Finding a crystal with a set shear modulus among crystals that contain boron

The aim is to find, among 10 crystals that contain boron, a crystal with a shear modulus of 42.75 GPa, to within 4.00 GPa. Each candidate is calculated in turn with PET-OMat-S in UPET.

Earlier calculations supply the following formation energies for the candidates.

```
candidate  structure  formation energy (eV/atom)
CoCuBC          Amm2                        0.37
FeCoNi6B4       Amm2                       −0.25
MnFe3B2         Fmm2                       −0.31
VWB2            Amm2                       −0.65
CrFeB           Fmmm                       −0.32
Fe2CoNiB4     Pmc2_1                       −0.34
ScGaB2N4       P-42m                       −0.63
Cu2B2Te3S         C2                        0.05
GaB2PN2        I-4m2                       −0.32
Mn4BC           Pbcm                       −0.17
```

Earlier results for crystals that contain boron show that those with a higher formation energy mostly have a lower shear modulus. I use this to guide the choice.

I start with VWB2, which gives 208.33 GPa.

That is too high, so I turn to a crystal with a higher formation energy: Cu2B2Te3S, at 0.05 eV/atom. It gives 43.31 GPa.

This is the crystal I was looking for, so the search ends here.